Which of 14 crystals that contain boron has a cohesive energy of 3.262 eV/atom, within 0.050 eV/atom? We calculate the cohesive energy for one candidate at a time with Hartree-Fock in VASP. Structure relaxation was done with r2SCAN prior to the calculations listed here. Candidates and their known mean atomic mass:

\begin{tabular}{lrr}
\hline
candidate & structure & mean atomic mass (u) \\
\hline
B2AsP & Cm & 31.9 \\
BSb & wurtzite & 66.3 \\
B6SbP5 & P31m & 28.5 \\
B3Sb2P & Cmc2\_1 & 51.2 \\
LiBS2 & I-42d & 20.5 \\
BAs & zinc blende & 42.9 \\
AgGeBO4 & I-4 & 36.5 \\
AlInBP3 & Cm & 40.9 \\
CuBS2 & I-42d & 34.6 \\
BAs & wurtzite & 42.9 \\
AgSiBO4 & I-4 & 30.1 \\
B4AsP3 & Cm & 26.4 \\
BP & wurtzite & 20.9 \\
AlInBAs3 & Cm & 62.9 \\
\hline
\end{tabular}

The search relies on a rule for crystals that contain boron. From earlier results, those with a higher mean atomic mass mostly show a lower cohesive energy.

1. First candidate: BAs (zinc blende). Result: 2.778 eV/atom.
2. Too low. We pick a candidate with a lower mean atomic mass, AgSiBO4 (30.1 u). The result is 3.975 eV/atom.
3. A linear estimate from the last two results gives a mean atomic mass of about 37.7 u. The closest remaining candidate is AgGeBO4, at 36.5 u. The result is 3.291 eV/atom.

This is the one that was looked for. The search stops after three runs.